The uniaxial stress of MgZn3S4 (Pm) is to be brought to 1.28 GPa, within 0.20 GPa, by varying the strain along [010] under uniaxial stress. Each run is a PBEsol calculation in GPAW 26.7.0. The accessible settings are limited to -2.4, -1.2, +1.2 and +2.4 %.

The first run, at −2.4 %, gives −2.05 GPa.

The result so far is too low. As more stretching needs more tensile stress, the search moves to −1.2 %, which yields −1.01 GPa.

By a straight line through the last two points, the target lies at about +1.4 %. +1.2 % is nearest and gives 0.94 GPa.

Since the last step fell short, the search goes on to +2.4 %, which gives 1.85 GPa.

Result: no setting qualifies. The neighbours +1.2 % and +2.4 % bracket 1.28 GPa without reaching the tolerance. +1.2 % is nearer, with 0.94 GPa. On a straight line between them, 1.28 GPa is reached at about +1.6 %.